The search described below seeks the share of Ge replaced by Si at which GeS2 (P4_2/nmc) has a volume per atom of 22.06 Å³, within 0.07 Å³, with every run done with r2SCAN+D3(BJ) in VASP 6.6.1. Runs are available at 0, 25, 50, 75 and 100 % and at no other settings, which means the setting in question can only be one of these.

At 50 %, the first value obtained is 21.42 Å³. The result falls short of the target, and a second point is needed to tell which way to move. At 0 %, the value is 22.09 Å³. Since the value is within the tolerance, the search ends at this run, having used two runs in total.